We search 10 crystals that contain tellurium for a minimum direct gap of 0.9 eV, within 0.1 eV, and calculate the minimum direct gap for one candidate at a time with revPBE in GPAW 26.7.0. Each candidate's volume per atom is known from earlier calculations. The values are as follows.

| candidate | volume per atom (Å³) |
|---|---|
| LiInTe2 (P-4m2) | 34.99 |
| Pb2TeSe (R-3m) | 33.33 |
| Y2MgTe4 (P-6m2) | 41.69 |
| SnPbTeSe (R3m) | 32.58 |
| CdTe (wurtzite) | 37.12 |
| Cd2TeSe (P-4m2) | 33.65 |
| Cd2TeSe (P3m1) | 33.71 |
| MgTe (wurtzite) | 35.32 |
| PbTe (rock salt) | 36.18 |
| Zn2TeSe (P3m1) | 27.20 |

Earlier results show a trend for crystals that contain tellurium. When their volume per atom is larger, their minimum direct gap is mostly larger as well, so I let this guide the choice.

1. We begin the search with Cd2TeSe (P-4m2). Its minimum direct gap comes out as 0.5 eV.
2. Because the result is too low, we move to a larger volume per atom and choose PbTe (36.18 Å³). Its result is 0.9 eV.

This matches 0.9 eV within the tolerance, so the search ends here after two runs.